This search looked for a crystal among 10 crystals of space group Pbcn with a band gap of 1.835 eV, within 0.200 eV. The band gap was computed one candidate at a time, with PBEsol in the unnamed plane-wave code.

The table below lists the formation energy of each candidate, taken from earlier calculations.

| candidate | formation energy (eV/atom) |
|---|---|
| Al2O3 | -3.013 |
| SnS2 | -0.283 |
| Y2O3 | -3.591 |
| TaAlO4 | -2.996 |
| ZnSe2O5 | -0.997 |
| Y2S3 | -2.111 |
| Ga2O3 | -1.876 |
| In2O3 | -1.610 |
| W2C | -0.100 |
| PbO2 | -0.881 |

Since earlier results for crystals of space group Pbcn mostly paired a higher formation energy with a smaller band gap, this was used to decide which candidate to try.

First, TaAlO4 was calculated, giving a band gap of 3.363 eV.

The value was too high. The next candidate therefore had a higher formation energy: Y2S3, with -2.111 eV/atom, which gave 1.895 eV.

This matched the target of 1.835 eV, and the search was stopped.